### Selecting from crystals of space group Pnma by shear modulus

We search among 8 crystals of space group Pnma for one with a shear modulus of 24 GPa within 3 GPa, computing one candidate after the other with PBEsol in Quantum ESPRESSO 7.5.

We start from the mean nearest-neighbour distance of the candidates, which earlier calculations provide and the following table shows.

```
candidate  mean nearest-neighbour distance (Å)
ZrPtSi                                  2.5606
SrH2                                    2.4466
LaSi                                    2.8007
CaH2                                    2.2671
Sr2Si                                   3.1635
Ca2Si                                   2.9972
SrZrO3                                  2.1732
Ba2Si                                   3.2742
```

We let earlier results guide the choice: for crystals of space group Pnma, the shear modulus is mostly lower where the mean nearest-neighbour distance is larger.

First we compute Sr2Si and find a shear modulus of 18 GPa.

That is too low, so we take a crystal with a smaller mean nearest-neighbour distance: Ca2Si, with 2.9972 Å. It gives 23 GPa.

With this the target 24 GPa is reached, and this crystal is our answer. The search uses two runs.